I ask at which biaxial strain in the (110) plane the mean nearest-neighbour distance of AlGaCdS4 (I-4) reaches 2.2978 Å, within 0.0007 Å, and answer this with PBEsol calculations in VASP 6.6.1. For this question I was limited to -3, -2, -1 and 0 %.

At 0 %, the first calculation yields 2.3033 Å. At this point my result was too high. It is known that stretching a crystal usually moves its atoms apart, so the next setting I chose was -1 %, and it yielded 2.2982 Å. This matches the target of 2.2978 Å within the tolerance, so I stopped the search after two runs.